A search among crystals of two elements for a crystal with a given entropy at 298 K

The question is which of 11 crystals of two elements has an entropy at 298 K of 32.65 J/(K·mol of atoms), within 1.00 J/(K·mol of atoms). We calculate the entropy at 298 K for one candidate at a time, with r2SCAN in VASP 6.6.1.

For each candidate, the mean nearest-neighbour distance is known from previous calculations, as listed here.

```
candidate         mean nearest-neighbour distance (Å)
TiO2 (C2/m)                                      1.86
CaSi2 (P4_332)                                   2.61
InN (wurtzite)                                   2.16
VMo3 (Fm-3m)                                     2.69
SiO2 (Pa-3)                                      1.82
InAs (rock salt)                                 2.84
Mg2Ge (P4/nmm)                                   2.70
SrS (rock salt)                                  3.02
TiSe (WC type)                                   2.60
NiGe2 (fluorite)                                 2.46
AlN (R3m)                                        1.89
```

Previous results for crystals of two elements suggest a rule we can use here: a larger mean nearest-neighbour distance mostly comes with a higher entropy at 298 K. We pick candidates accordingly.

The first candidate is SrS. Its entropy at 298 K comes out as 33.70 J/(K·mol of atoms). We are above the target and go to a smaller mean nearest-neighbour distance: the calculation for InAs, with a mean nearest-neighbour distance of 2.84 Å, yields 44.45 J/(K·mol of atoms). InAs does not follow the rule of thumb: its result lies further from the target. This shows that the mean nearest-neighbour distance is not all that matters. The search continues. Since we are above the target, we move to a smaller mean nearest-neighbour distance. NiGe2, at 2.46 Å, gives 33.05 J/(K·mol of atoms). This value matches the target of 32.65 J/(K·mol of atoms), so the crystal is the one sought, and we stop here.